### The lattice parameter c of TaPb2BiO6 (P4/mmm) as a function of pressure

For TaPb2BiO6 (P4/mmm), we seek the pressure giving a lattice parameter c of 8.41 Å, with a tolerance of 0.01 Å, from SevenNet-0 calculations carried out in SevenNet. Calculations are available only at 0, 3, 6 and 9 GPa.

Starting at 0 GPa, we obtain 8.63 Å. It is known that pressure usually shortens the lattice parameters. As the result was too high, the search moved to 3 GPa and obtained 8.54 Å.

A straight line through the two most recent points meets the target near 7.3 GPa. The run at 6 GPa, the nearest possible setting, yields 8.47 Å. The linear estimate from the last two runs places the target near 8.6 GPa. We run at 9 GPa, the closest available setting, and obtain 8.41 Å. This value falls within the tolerance, and no further runs are needed.

For reference, the table gives all runs in the sequence in which they were performed.

```
pressure (GPa)  c (Å)
0                8.63
3                8.54
6                8.47
9                8.41
```